Here 16 crystals that contain indium are screened for a formation energy of −0.2650 eV/atom, within 0.0300 eV/atom. The formation energy of each candidate is computed separately with r2SCAN in GPAW.

The candidates and their known mean atomic masses are listed below.

```json
[
  {"candidate": "In3As2P", "structure": "C2", "mean atomic mass (u)": 88},
  {"candidate": "AlGa4In3As8", "structure": "Pm", "mean atomic mass (u)": 78},
  {"candidate": "AlInFe4B4", "structure": "Cmmm", "mean atomic mass (u)": 41},
  {"candidate": "In3Sn", "structure": "I4/mmm", "mean atomic mass (u)": 116},
  {"candidate": "In3AsP2", "structure": "Cm", "mean atomic mass (u)": 80},
  {"candidate": "GaIn2Te3", "structure": "Immm", "mean atomic mass (u)": 114},
  {"candidate": "Ga3In2SbAs4", "structure": "Cm", "mean atomic mass (u)": 86},
  {"candidate": "In2GeTe2S2", "structure": "Imm2", "mean atomic mass (u)": 89},
  {"candidate": "InAg", "structure": "C2/m", "mean atomic mass (u)": 111},
  {"candidate": "In6SbAs2P3", "structure": "Cm", "mean atomic mass (u)": 88},
  {"candidate": "AlIn5As3P3", "structure": "Cm", "mean atomic mass (u)": 77},
  {"candidate": "In2B2Sb3As", "structure": "Pmm2", "mean atomic mass (u)": 86},
  {"candidate": "Al2InSb3", "structure": "P3m1", "mean atomic mass (u)": 89},
  {"candidate": "ZnInCuSe3", "structure": "Cm", "mean atomic mass (u)": 80},
  {"candidate": "In5CuSe4S4", "structure": "Cmm2", "mean atomic mass (u)": 77},
  {"candidate": "LuInO3", "structure": "R-3c", "mean atomic mass (u)": 68}
]
```

For crystals that contain indium, earlier results link mean atomic mass and formation energy. Those with a higher mean atomic mass mostly have a higher formation energy. This relation guides the choice.

The search starts with ZnInCuSe3, which gives −0.6442 eV/atom. Being below the target, this calls for a candidate with a higher mean atomic mass. In2GeTe2S2, at 89 u, gives −0.2889 eV/atom. The result meets the target of −0.2650 eV/atom within the tolerance. This crystal is the one sought, and the search ends after two runs.